# Search over biaxial strain in the (001) plane for a target strain normal to the plane in MgZnCu (Imma)

The question was at which biaxial strain in the (001) plane the strain normal to the plane of MgZnCu (Imma) reaches -1.18 %, within 0.10 %. We answered it with PBEsol calculations in VASP. Calculations could be set up at -1.6, -0.8, +0.8 and +1.6 % and at no other settings.

The first run, at -0.8 %, gave 0.61 %.
Because a crystal that is stretched in a plane usually gets thinner across it and the last result was too high, the next setting followed directly: +0.8 %. Its run gave -0.60 %.
Following a straight line through the last two points, the target should be reached near +1.57 %. We used +1.6 %, the nearest available setting, and obtained -1.16 %.
It lay within the tolerance, and the search stopped there.